## Screening crystals of space group P3m1 by mean nearest-neighbour distance

There are 15 crystals of space group P3m1 to choose from. We want one with a mean nearest-neighbour distance of 2.600 Å, give or take 0.030 Å. We calculate one candidate at a time with PBEsol in VASP 6.6.1.

We already know the mean atomic mass for all candidates. The table shows these values.

| candidate | mean atomic mass (u) |
|---|---|
| InAgAu4Sn6 | 143.57 |
| PdPtBiSb | 158.06 |
| Nb2CoCuSn2 | 90.95 |
| Y2Sc3AlN6 | 35.31 |
| NiPd2WSi2 | 85.26 |
| Zn3Hg3Te5O | 120.99 |
| Mn3Cu3BiSb2 | 89.77 |
| Zn5Cd3S8 | 57.54 |
| AlIn5Cu3 | 87.97 |
| Hf2SnPb3O9 | 82.75 |
| Al4GaIn7N12 | 47.89 |
| TiSi4C5 | 22.03 |
| In4Cu3Au | 105.86 |
| In3BSbP3 | 71.24 |
| AlGaIn4As6 | 83.79 |

Earlier results for crystals of space group P3m1 show a trend. Those with a higher mean atomic mass mostly have a larger mean nearest-neighbour distance. I used this to choose the next candidate.

Our first candidate is In3BSbP3, with a calculated mean nearest-neighbour distance of 2.428 Å. That value is too low. We move to a higher mean atomic mass and take Mn3Cu3BiSb2, whose mean atomic mass is 89.77 u. The result is 2.586 Å. The value is close enough to 2.600 Å. This crystal is the answer.